**The pressure at which WSi2 (I4/mmm) reaches a desired mean nearest-neighbour distance**

To find where the mean nearest-neighbour distance of WSi2 (I4/mmm) comes to 2.584 Å, within 0.001 Å, we vary the pressure and calculate each setting with r2SCAN in GPAW 26.7.0. Each candidate setting must come from this list: 0, 1.5, 3, 4.5 and 6 GPa.

At 0 GPa, the calculation returns 2.595 Å. So far the result is too high, and physics points the way: pressure usually brings the atoms closer together. The search therefore tries 3 GPa and obtains 2.587 Å.

A linear estimate from the last two results points to about 4.1 GPa. We run the closest setting, 4.5 GPa, and get 2.584 Å. With 2.584 Å at 4.5 GPa, the search reaches its goal of 2.584 Å after three runs.